# Searching crystals of two elements for a given density

Here is the search for a density of 8.4 g/cm³, within 0.2 g/cm³, among 10 crystals of two elements. Each candidate was calculated in turn with PET-OMAD-S in UPET. The mean atomic mass was already known for every candidate, as listed below.

```
candidate,mean atomic mass (u)
ZrP (rock salt),61.1
V3Ge (Pm-3n),56.4
Zr3N4 (Fd-3m),47.1
RbO2 (I4/mmm),39.2
ZrTe2 (CdI2 type),115.5
AuPd3 (Cu3Au type),129.1
BaZn (CsCl type),101.4
GeSb (NiAs type),97.2
SiPb (CsCl type),117.6
AlGe (Cmmm),49.8
```

For crystals of two elements, previous results suggest that the mean atomic mass and the density mostly rise together. Candidates with a higher mean atomic mass should therefore have a higher density, and I chose on that basis.

First up was ZrP, with a result of 5.7 g/cm³. The value was below the target. Going to a higher mean atomic mass meant GeSb, at 97.2 u, which gave 6.8 g/cm³. Since the result was too low, I moved to a crystal with a higher mean atomic mass, SiPb (117.6 u), and got 8.5 g/cm³. That puts it within the tolerance, so I stopped the search with this crystal.